This section describes a search among 10 crystals that contain cobalt for a density of 12.318 g/cm³, with a tolerance of 0.200 g/cm³. Calculations are performed with EAM in LAMMPS 22 Jul 2025, one candidate at a time. For all candidates, the mean atomic mass is available in advance, as listed below.

```json
[
  {"candidate": "CoNi2Cu2", "structure": "R3m", "mean atomic mass (u)": 61},
  {"candidate": "TaCo6W", "structure": "P-6m2", "mean atomic mass (u)": 90},
  {"candidate": "Fe2CoPt", "structure": "Cmcm", "mean atomic mass (u)": 91},
  {"candidate": "Ta3Co2WMo3", "structure": "R3", "mean atomic mass (u)": 126},
  {"candidate": "CoMo3", "structure": "R-3m", "mean atomic mass (u)": 87},
  {"candidate": "Fe2CoNi", "structure": "P-6m2", "mean atomic mass (u)": 57},
  {"candidate": "CoCu4", "structure": "C2/m", "mean atomic mass (u)": 63},
  {"candidate": "Fe2CoPd", "structure": "Pmmm", "mean atomic mass (u)": 69},
  {"candidate": "Co2Ni4PdPt", "structure": "P2/m", "mean atomic mass (u)": 82},
  {"candidate": "CoCu2Ag", "structure": "I4/mmm", "mean atomic mass (u)": 73}
]
```

Candidates are selected using a trend found in earlier results for crystals that contain cobalt: those with a higher mean atomic mass mostly have a higher density.

The calculation of CoCu2Ag is carried out first and gives 9.176 g/cm³. This result is below the target, so a crystal with a higher mean atomic mass is taken next: Fe2CoPt, whose mean atomic mass is 91 u. It gives 13.082 g/cm³. Drawing a straight line through the last two points, the target should sit near a mean atomic mass of 87 u. CoMo3 is nearest among those left, with 87 u, and comes out at 9.670 g/cm³. A higher mean atomic mass is sought in the next candidate because the last result lies below the target. This leads to TaCo6W, with 90 u, which gives 12.258 g/cm³. This crystal is therefore accepted as the one looked for, and the search is concluded.